I sought, among 15 films that contain oxygen, a crystal with an ionisation energy of 4.3 eV within 0.2 eV. The ionisation energy was computed with r2SCAN in the unnamed plane-wave code, one candidate at a time. The table below gives the mean nearest-neighbour distance for each candidate, as obtained in earlier calculations.

```
candidate      crystal structure    film  mean nearest-neighbour distance (Å)
HfWO4(100)                Pmn2_1   9.1 Å                                1.950
La3LuO6(010)                  Cm   3.8 Å                                2.205
Ba3IrO6(010)                C2/m  12.0 Å                                2.140
SnSiO4(010)                 Cmmm   9.8 Å                                1.842
WPbO4(001)                I4_1/a   9.0 Å                                1.913
MgO(110)               rock salt  19.3 Å                                2.068
LaRhO3(001)                 Pnma  10.9 Å                                2.090
TaGaO4(001)                 P2/c  12.4 Å                                1.902
MgSiO3(001)                 C2/m  22.2 Å                                1.691
Nb2O5(010)                  Pmmn   6.4 Å                                1.863
BeO(101)                P4_2/mnm   4.6 Å                                1.518
HfCdO3(11-20)                R3c   8.3 Å                                2.050
HfNbO4(010)                 Pmmn   7.2 Å                                1.998
CdSO4(100)                Pmn2_1   6.5 Å                                1.601
HfSiO4(110)             I4_1/amd   7.0 Å                                1.715
```

To choose among the candidates, I rely on a trend seen in earlier results for films that contain oxygen: where the mean nearest-neighbour distance is larger, the ionisation energy is mostly lower.

A first calculation, for SnSiO4(010), gives 7.3 eV. This is too high, so I turned to a crystal with a larger mean nearest-neighbour distance: La3LuO6(010), whose mean nearest-neighbour distance is 2.205 Å. It gives 4.3 eV. I stop here, since this crystal meets the target of 4.3 eV.